The aim is to find the biaxial strain in its plane at which the maximum zone-centre phonon frequency without LO shift of CrCl3 (single layer) reaches 390 cm⁻¹, within 1 cm⁻¹. This is determined by a series of PBEsol calculations in VASP. Calculations are available only at the following settings: -1.5, 0, +1.5 and +3 %.

A first calculation is made at 0 % and returns 383 cm⁻¹. The value is too low. Since one run alone does not indicate the direction, a further calculation is performed at −1.5 %. It yields 390 cm⁻¹. The target of 390 cm⁻¹ is thereby met within the tolerance, and the search stops here.